### Searching crystals of space group C2/m for a given formation energy

Goal: find, among 12 crystals of space group C2/m, a crystal with a formation energy of -2.327 eV/atom, within 0.100 eV/atom. We run AM05 in SIESTA 5.4.2 on one candidate at a time.

From earlier calculations we already know the mean nearest-neighbour distance for every candidate. The table lists them.

```
candidate   mean nearest-neighbour distance (Å)
LaNbPb2O6                                 2.136
InAgSn2                                   3.012
Zr8SiCN6                                  2.298
AgAsO2                                    1.937
Al2W3                                     2.680
Y2Hf2O7                                   2.008
LaMg2NbO6                                 2.022
Ta2Nb3N5                                  2.161
Zr4V4ReW3                                 2.756
Na3In2Cl5                                 2.869
Li3Cu2SbO6                                2.038
Hf5N5O2                                   2.157
```

In crystals of space group C2/m, the trend from earlier results is that the formation energy is mostly higher where the mean nearest-neighbour distance is larger. We'll let that guide the choice.

We start with LaMg2NbO6, and its formation energy comes out at -2.773 eV/atom. This is too low. A crystal with a larger mean nearest-neighbour distance is next. This is Hf5N5O2, with a mean nearest-neighbour distance of 2.157 Å. It gives -2.329 eV/atom. So the search stops here: this crystal is the one, found after two runs.